**Searching crystals that contain lead for a target volume per atom**

Which of 14 crystals that contain lead has a volume per atom of 29.3 Å³, within 1.0 Å³? I calculate the volume per atom with AM05 in SIESTA, one candidate at a time. Below, the candidates are listed with their known mean atomic mass.

```
candidate    structure  mean atomic mass (u)
PbSbS2        P6_3/mmc                 98.27
CaPb3       Cu3Au type                165.42
Pb3As4P2I4        P3m1                114.68
BaRu2PbO6         Imm2                 64.27
HgPbS2           P-4m2                117.98
MnPbO4            Cmmm                 54.36
Ag2PdPbO4        I-4m2                 74.17
SiPbO4          Pmn2_1                 49.88
Cu2HgPbTe4       I-42m                130.66
CsPbIF2         P4/mmm                101.00
PbS          NiAs type                119.63
Cu2PbS2         I4/mmm                 79.68
PbBr2           rutile                122.34
HfSnPb2O6         I4mm                 80.76
```

In earlier results for crystals that contain lead, the volume per atom mostly rises with the mean atomic mass, so a higher mean atomic mass points to a larger volume per atom. I picked candidates on that basis. I start with BaRu2PbO6, whose volume per atom comes out at 12.5 Å³. That is too low, so I take a crystal with a higher mean atomic mass next: HgPbS2, with 117.98 u. It gives 30.1 Å³. With this result, the search is complete. This is the crystal I was after.